**Which of the films with (100) faces comes closest to the wanted electron affinity**

This page tracks a search through 11 films with (100) faces for an electron affinity of 3.1 eV within 0.1 eV, with each candidate calculated separately in VASP at the LDA level. These calculations start from structures that had already been relaxed with r2SCAN. For each candidate, the band gap is known from earlier work, and the table below summarises it.

| candidate | crystal structure | film | band gap (eV) |
|---|---|---|---|
| NbCrO4(100) | I-4m2 | 7.7 Å | 0.165 |
| Sr2ZrTiO6(100) | I4/m | 11.2 Å | 2.917 |
| Li2CN2(100) | I4/mmm | 3.7 Å | 3.594 |
| ScIn2N3(100) | Cmc2_1 | 10.7 Å | 1.144 |
| Sc3InN4(100) | I4/mmm | 11.3 Å | 1.138 |
| ThSeO(100) | P4/nmm | 6.0 Å | 1.861 |
| CaSO4(100) | Cmcm | 10.5 Å | 5.576 |
| In2CuAsSe2(100) | I-4m2 | 8.4 Å | 0.243 |
| Zn4TeSe2S(100) | I-42m | 14.2 Å | 0.677 |
| CO2(100) | P4_12_12 | 6.0 Å | 4.668 |
| Cd5Te4Se(100) | I-4m2 | 9.1 Å | 1.181 |

Earlier results for films with (100) faces show that those with a larger band gap mostly have a smaller electron affinity, and this guides which candidate to try next.

1. For NbCrO4(100), the first candidate, the calculation yields 5.0 eV.
2. That is too high, so a crystal with a larger band gap is next: Li2CN2(100), whose band gap is 3.594 eV. It gives 1.6 eV.
3. A linear estimate based on the last two results points to a band gap of about 2.081 eV. Among the candidates still open, ThSeO(100) (1.861 eV) is nearest, giving 3.1 eV.

This crystal meets the tolerance, and the search closes after three runs.